Among 12 point defects in crystals that contain zirconium, a crystal with a change in volume per atom of 1.1 %, within 0.1 %, is sought. Candidates are calculated one after another with rVV10, using the unnamed code. The distance to the site's neighbours of each candidate is known from earlier calculations and is listed below.

```
candidate      crystal structure                      defect  mean distance to neighbours (Å)
ZrHfTe2Se2                  P2/m   I-doped, cell of 24 atoms                            3.049
ZrMoTe4                   P2_1/m                    12.5% Ta                            2.845
Zr3TiSe3S5                  P3m1                    6.67% Cl                            2.731
Zr4Te3Se3S2                 P3m1   I-doped, cell of 36 atoms                            3.020
ZrSnS4                     P-3m1  Ti-doped, cell of 24 atoms                            2.492
ZrSnTe4                    P-3m1  Bi-doped, cell of 24 atoms                            3.109
Zr2Hf3Se7S3                 P3m1  Cl-doped, cell of 45 atoms                            2.755
ZrTiSe4                     P2/m                    6.25% Bi                            3.019
ZrWTe2S2                   P-6m2  Se-doped, cell of 24 atoms                            2.586
ZrSeS                         Cm  In-doped, cell of 36 atoms                            2.752
Zr2HfTe2Se2S2                 C2  Ti-doped, cell of 27 atoms                            2.651
Zr2Hf3SeS9                    Cm   P-doped, cell of 30 atoms                            2.577
```

Earlier results show a trend for point defects in crystals that contain zirconium: those with a larger distance to the site's neighbours mostly have a larger change in volume per atom. Candidates are chosen with this in mind.

The first candidate is I-doped Zr4Te3Se3S2, with a calculated change in volume per atom of 0.4 %.

To bring the result up, a candidate with a larger distance to the site's neighbours is needed. The next calculation is for Bi-doped ZrSnTe4, with a distance to the site's neighbours of 3.109 Å, and gives 1.0 %.

This lies within the tolerance, and the crystal is accordingly the one being looked for.